# Finding the strain along [100] under uniaxial stress at which SiGeO4 (Cmmm) reaches a set band gap

This search varies the strain along [100] under uniaxial stress for SiGeO4 (Cmmm). The target band gap is 4.507 eV, within 0.010 eV. Each run is a calculation with HSE03 in the unnamed plane-wave code. The structures used here come from a relaxation with PBE. That step came first. The available settings are -2.4, -1.2, 0, +1.2 and +2.4 %. No other setting can be run.

The search starts at 0 %. The result is 4.406 eV.

Below the target. One point gives no direction. Second run at +1.2 %: 4.344 eV.

The last two runs define a straight line. It meets the target near -2.0 %. The closest setting is -2.4 %, which gives 4.535 eV.

Between -2.4 % and 0 % the value crosses the target. A run at -1.2 % follows and gives 4.471 eV.

No setting meets the tolerance. The neighbouring settings -2.4 % and -1.2 % give results on either side of 4.507 eV. Neither is close enough. The closest is -2.4 %, with 4.535 eV. A straight line between the two results reaches 4.507 eV at about -1.9 %.

Below is the full list of runs, in the order they were carried out.

| strain (%) | band gap (eV) |
|---|---|
| 0 | 4.406 |
| 1.2 | 4.344 |
| -2.4 | 4.535 |
| -1.2 | 4.471 |